Calculations with SevenNet-0 in SevenNet 0.13.0 are used to find which of 10 crystals of space group R32 that contain oxygen reaches a bulk modulus of 201.8 GPa, within 2.0 GPa. We go through the candidates one by one.

Before we begin, it helps to see what is known. Earlier calculations give the following volumes per atom for the candidates.

\begin{tabular}{lr}
\hline
candidate & volume per atom (Å³) \\
\hline
ScAlO3 & 10.3 \\
ScInO3 & 12.7 \\
YTlO3 & 15.0 \\
ScGaO3 & 11.0 \\
YInO3 & 14.2 \\
InFeO3 & 12.0 \\
MgGeO3 & 10.0 \\
AlIn3O6 & 12.1 \\
TiAlO3 & 9.7 \\
MgTiO3 & 10.5 \\
\hline
\end{tabular}

Among crystals of space group R32 that contain oxygen, a larger volume per atom has mostly gone with a lower bulk modulus in earlier results. This helps us decide which candidate to try. We begin with YTlO3. Its bulk modulus comes out as 118.2 GPa. The result falls short of the target. So we look for a smaller volume per atom and take MgGeO3, with 10.0 Å³. Its result is 166.8 GPa. That is too low, so next we pick a crystal with a smaller volume per atom: TiAlO3, at 9.7 Å³. It gives 202.2 GPa. This crystal meets the target of 201.8 GPa. The search took three runs.